Finding the biaxial strain in the (0001) plane that gives ScAl2BiO6 (R3) a chosen mean nearest-neighbour distance

At what biaxial strain in the (0001) plane does the mean nearest-neighbour distance of ScAl2BiO6 (R3) come to 1.9979 Å, give or take 0.0020 Å? This search answers the question with PBE calculations run in VASP 6.6.1. Runs are available at 0, +1, +2 and +3 % and at no other settings.

The search opens with a run at +1 %, which gives 1.9833 Å. The value obtained so far is too low. Since stretching a crystal usually moves its atoms apart, the next run uses +2 %, which gives 1.9938 Å. The result moved the right way but is still short of the target, so we go on to +3 %, which gives 2.0043 Å. We therefore have to stop without a setting that meets the target. The results for +2 % and +3 % bracket the target of 1.9979 Å, but both miss the tolerance. +2 % comes closest, giving 1.9938 Å. A straight line between the two results crosses the target at about +2.4 %.